A search was undertaken among 11 crystals that contain yttrium for an effective hole mass of 0.37 mₑ, within 0.06 mₑ. Candidates are treated individually, with SCAN in VASP 6.6.1. Earlier calculations provide the minimum direct gap for every candidate, as set out in the following table.

\begin{tabular}{lr}
\hline
candidate & minimum direct gap (eV) \\
\hline
YAlAsP (R3m) & 1.974 \\
YAlN2 (R-3m) & 2.514 \\
YGa2InN4 (I-4) & 1.871 \\
YScInN3 (I4mm) & 1.087 \\
LuYAl2O6 (P-3m1) & 4.601 \\
La2YAlO6 (P3m1) & 3.379 \\
YAlIn2O6 (R3) & 3.034 \\
YScGa2N4 (I-4) & 3.103 \\
YInN2 (R-3m) & 2.298 \\
YSc3InN5 (Imm2) & 1.115 \\
Y2CdS4 (spinel) & 1.546 \\
\hline
\end{tabular}

For crystals that contain yttrium, a larger minimum direct gap has mostly been accompanied by a larger effective hole mass in earlier results. This relation is used to direct the search. The search started from La2YAlO6, for which the calculated effective hole mass is 3.66 mₑ. As the value is too high, the search moved to a smaller minimum direct gap, taking YScInN3 (1.087 eV). The outcome was 0.40 mₑ. This crystal is therefore the one sought, and the search is concluded after two runs.